# Target mean nearest-neighbour distance of Sr2TiNbO6 (P4/mmm): scan over biaxial strain in the (001) plane

This search looked for the biaxial strain in the (001) plane at which Sr2TiNbO6 (P4/mmm) had a mean nearest-neighbour distance of 2.159 Å, within 0.002 Å. All runs used RPBE in SIESTA 5.4.2. Only the settings -3, -2, -1 and 0 % were accessible to the calculations.

At 0 %, the first calculation gave 2.163 Å. So far the value had been too high. It is established that stretching a crystal usually moves its atoms apart, so -2 % was chosen for the next run, and it gave 2.143 Å. Since the target fell between the values at -2 % and 0 %, we chose -1 %, which lies between them, and obtained 2.153 Å. The target of 2.159 Å lay between the results for -1 % and 0 %, but neither came within the tolerance. The closest was 0 %, with 2.163 Å. A straight line between the two results reached the target at about -0.4 %.